The aim here is to find the biaxial strain in the (100) plane at which CdSiAs2 (I-42d) attains a band gap of 1.361 eV, to within 0.009 eV. The band gap is computed with HSE06 in the unnamed plane-wave code. Calculations are available only at the following settings: -1, 0, +1 and +2 %.

We begin at 0 %, where the calculation yields 1.424 eV. As the result is too high and the direction of change is not yet known, a second calculation at +1 % follows, giving 1.362 eV. The value falls within the tolerance, and the search stops here, having used two runs.